Biaxial strain in the (0001) plane as a handle on the band gap of La4Y2O9 (R3)

For La4Y2O9 (R3), we want the biaxial strain in the (0001) plane that gives a band gap of 4.001 eV within 0.006 eV. Calculations with PBE in VASP settle this. Structure relaxation had been done separately, with PBEsol. Only the settings -1, -0.5, 0, +0.5 and +1 % are available for runs.

We start at 0 % and obtain 4.031 eV. We are above the target and cannot yet tell which way to move, so we run at -0.5 %. The result is 4.062 eV. A linear estimate from the last two runs puts the target near +0.48 %. We run at +0.5 %, the closest setting available, and get 4.002 eV. That is close enough to the target of 4.001 eV, and the search stops.